### Which of the crystals of space group C2/m has the wanted shear modulus

The question was which of these 11 crystals of space group C2/m has a shear modulus of 92 GPa, give or take 3 GPa. I ran the candidates one by one with PET-OMat-S in UPET.

These are the volumes per atom from earlier calculations, one per candidate.

| candidate | volume per atom (Å³) |
|---|---|
| YIn5N6 | 13.35 |
| Al5Co2Ir3 | 12.98 |
| Co2PdPtO4 | 10.49 |
| ZnCuS2 | 17.07 |
| CoNiCu | 11.14 |
| ZrVNi4 | 13.05 |
| Mg4ZnPd | 18.64 |
| Ni2Mo3 | 13.71 |
| HfV3O8 | 10.90 |
| Hf3Nb3C2N4 | 11.55 |
| Mg3MnO4 | 10.11 |

I chose by volume per atom. In earlier results for crystals of space group C2/m, crystals with a larger volume per atom mostly have a lower shear modulus.

The first run was for HfV3O8. It gave a shear modulus of 108 GPa.

The value was too high, so the next candidate needed a larger volume per atom. Al5Co2Ir3 has 12.98 Å³. Its result was 92 GPa.

That matches 92 GPa within the tolerance. This is the one. It took two runs.